At which pressure does the band gap of Si (P6_3/mmc) reach 0.92 eV, within 0.01 eV? Calculations with HSE06@PBE in GPAW answer this. Geometries were taken from a prior relaxation with PBEsol. Runs are available only at 0, 2, 4 and 8 GPa.

Starting at 4 GPa gives a value of 0.88 eV. Too low, but the direction is not yet known, so the next run is at 8 GPa. It gives 0.80 eV. A straight line through the last two runs reaches the target at about 2.0 GPa. The nearest available setting, 2 GPa, gives 0.92 eV. This lies within the tolerance of the target, so the search ends.

The table below lists all runs described above, in the order in which they were made.

```
pressure (GPa)  band gap (eV)
4                        0.88
8                        0.80
2                        0.92
```